Finding the right share of Ge replaced by Sn for a target volume per atom of Ge3N4 (P6_3/m)

At what share of Ge replaced by Sn is the volume per atom of Ge3N4 (P6_3/m) equal to 14.47 Å³, within 0.30 Å³? We settle this with PBEsol calculations in the unnamed code. Calculations can be done at 0, 33.3, 66.7, 83.3 and 100 % and at no other settings.

We start at 66.7 % and get 15.16 Å³.

The value is too high, and one run alone does not show the direction, so we add a run at 33.3 %. Result: 13.74 Å³.

The target of 14.47 Å³ lies between the results for 33.3 % and 66.7 %, but neither is within the tolerance. The closest is 66.7 %, with 15.16 Å³. A straight line between the two results would reach the target at about 50 %.